Goal: an elastic constant C11 of 363.72 GPa, within 5.00 GPa, among 10 crystals that contain zinc. Method PBEsol, program VASP, one crystal per run.

Known values of volume per atom from previous calculations, per candidate:

```
candidate          volume per atom (Å³)
ZnGa4CdO8 (F-43m)                  11.0
Zn5Te4Se (R3m)                     26.8
ZnCd2SeS2 (P3m1)                   24.0
CaZn5 (P6/mmm)                     16.8
LiZn2Ru (Heusler)                  13.1
ZnNi2Cu (Heusler)                  11.1
HfZn2O4 (spinel)                   11.5
MgZnAg2 (Heusler)                  16.2
ZnSiO3 (R32)                        8.9
ZrZnAg2 (Heusler)                  17.2
```

The choice of candidates relies on earlier results for crystals that contain zinc, in which a larger volume per atom has mostly come with a lower elastic constant C11.

The first candidate, ZnCd2SeS2, gives 94.06 GPa.

This is too low, so the next candidate has a smaller volume per atom: ZnSiO3, with 8.9 Å³. It gives 367.07 GPa.

That meets the target of 363.72 GPa, so this crystal is the one looked for. Stopped after two runs.